Dependence of the electron affinity of LiCl (rock salt) on thickness of a film with (110) faces

For LiCl (rock salt), the thickness of a film with (110) faces is sought at which the electron affinity equals 1.60 eV, with a tolerance of 0.01 eV. The values are obtained from calculations with LAK in VASP 6.6.1. The atomic positions and cell shapes were taken from earlier relaxations carried out with r2SCAN. For this purpose, computations are limited to the values 3.6, 8.9, 14.3 and 19.7 Å.

The starting point is 19.7 Å, which gives 1.32 eV. Because the initial run employed an extreme setting and its result fell short of the target, the search can continue in one direction only. The setting 8.9 Å is taken next and yields 1.38 eV. The last run approached the target but did not reach it. Continuing in the same direction, a calculation at 3.6 Å returns 1.59 eV. This value lies within the tolerance, and the search concludes.